The aim is to find, among 9 crystals of space group P3m1, a crystal whose minimum direct gap comes to 1.09 eV within 0.06 eV. The minimum direct gap of one candidate at a time is calculated with rSCAN in GPAW. The geometries come from an earlier relaxation with PBE and were kept as they were for the present calculations. The known mean atomic masses of the candidates are given in the table that follows.

| candidate | mean atomic mass (u) |
|---|---|
| ZnCd2S3 | 64.4 |
| ZnCd2Te3 | 112.2 |
| AlGa3Sb4 | 90.4 |
| MgZnTe2 | 86.2 |
| LaScO3 | 46.4 |
| Al3As2P | 43.6 |
| ZnCd2Se3 | 87.9 |
| InAlN2 | 42.5 |
| Al3SbP2 | 44.1 |

Among crystals of space group P3m1, earlier results indicate that a higher mean atomic mass mostly goes with a smaller minimum direct gap, so the search was steered by the mean atomic mass of each candidate. Calculating InAlN2 first yields a minimum direct gap of 1.26 eV. That result is too high, so the next candidate is a crystal with a higher mean atomic mass: Al3SbP2, whose mean atomic mass is 44.1 u. It gives 1.06 eV. With 1.06 eV, Al3SbP2 meets the target of 1.09 eV after two runs.